Target: a transverse speed of sound of 1.56 km/s, within 0.05 km/s. The candidates are 10 crystals that contain rubidium. Their transverse speed of sound is calculated one by one with PBEsol in Quantum ESPRESSO.

The table below gives the known mean atomic mass of each candidate.

| candidate | structure | mean atomic mass (u) |
|---|---|---|
| Rb3LiI4 | Pm-3m | 96.4 |
| RbMnF3 | cubic perovskite | 39.5 |
| Rb2ClF | P4/mmm | 56.3 |
| Rb4ICl3 | Pm-3m | 71.9 |
| CsRbF2 | P4/mmm | 64.1 |
| Cs2RbI3 | P-3m1 | 122.0 |
| RbCl | rock salt | 60.5 |
| CsRbSb2O6 | Fm-3m | 55.8 |
| Rb3AgBr4 | Pm-3m | 85.5 |
| Rb2MgC2O6 | R-3m | 28.7 |

Among crystals that contain rubidium, a higher mean atomic mass mostly goes with a lower transverse speed of sound. Earlier results show this. The choice of candidate follows from it.

First candidate: Rb2MgC2O6. The calculation gives 2.58 km/s. Too high. The next pick is CsRbF2, whose mean atomic mass is higher, at 64.1 u. The result is 1.66 km/s. Drawn straight through the last two results, the line meets the target near 67.9 u in mean atomic mass. Rb4ICl3 comes nearest of the rest, at 71.9 u. The value is 1.53 km/s. This crystal is the one sought. The search ends.